At which pressure does the density of Mg3CO (Cmme) reach 2.564 g/cm³, within 0.020 g/cm³? We answer this with LDA calculations in SIESTA. The workflow accepts only 0, 4, 8 and 16 GPa as settings, so the answer has to come from this list.

The first run, at 0 GPa, gives 2.455 g/cm³.

With the value too low, we turn to 8 GPa, because pressure raises the density. This run gives 2.672 g/cm³.

Fitting a straight line to the last two runs puts the target near 4.0 GPa. We take 4 GPa, the closest setting, which yields 2.571 g/cm³.

This lies within the tolerance, so the search stops here after three runs.

All runs from this page appear in the following table in the order in which they were made.

```
pressure (GPa),density (g/cm³)
0,2.455
8,2.672
4,2.571
```